The aim is a density of 4.39 g/cm³ for Cd2AsCl (P3m1), with a tolerance of 0.01 g/cm³. The required biaxial strain in the (0001) plane is located by a series of PBE calculations in ABINIT. The settings considered here are restricted to -1, 0, +1 and +2 %.

The search is begun at 0 %, where 4.48 g/cm³ is found.

It is known that stretching a crystal usually lowers its density. With the current value too high, the calculation was therefore repeated at +2 %, which yielded 4.39 g/cm³.

With this value, the target of 4.39 g/cm³ is met within the tolerance, so the search was ended after two runs.